A target mean nearest-neighbour distance among crystals that contain antimony

r2SCAN+SOC calculations in the unnamed plane-wave code are run on 12 crystals that contain antimony, one at a time, until one shows a mean nearest-neighbour distance of 2.568 Å within 0.020 Å. The mean atomic mass of each candidate is already known:

\begin{tabular}{lr}
\hline
candidate & mean atomic mass (u) \\
\hline
Ga7Sb3As2P2 (P1) & 76.1 \\
Ga3InBSb5 (R3m) & 94.4 \\
Ga3SbAsP (P3m1) & 72.8 \\
Al4SbAsP2 (R3m) & 45.8 \\
Lu3Sb2S (P-3m1) & 133.4 \\
La3Sb2S (P-3m1) & 115.4 \\
Sr2SnSbP2 (P4mm) & 79.6 \\
InSb (wurtzite) & 118.3 \\
B2SbN (P3m1) & 39.3 \\
In2AuSb3 (P-3m1) & 132.0 \\
Ga4SbAsP2 (R3m) & 67.2 \\
In4SbAsP2 (R3m) & 89.7 \\
\hline
\end{tabular}

The choice follows a trend from earlier results for crystals that contain antimony: where the mean atomic mass is higher, the mean nearest-neighbour distance is mostly larger as well. The first calculation, for La3Sb2S, gives a mean nearest-neighbour distance of 3.143 Å. The result lies above the target. A crystal with a lower mean atomic mass comes next, Ga4SbAsP2 (67.2 u), and gives 2.411 Å. The last two results, joined by a straight line, point to a mean atomic mass of roughly 77.5 u. Among those left, Ga7Sb3As2P2 is closest at 76.1 u, and its result is 2.448 Å. Drawing a straight line through the last two points gives a mean atomic mass of about 105.0 u for the target. Ga3InBSb5, with 94.4 u, is the nearest remaining candidate and gives 2.566 Å. This is the crystal the search was looking for. It took four runs.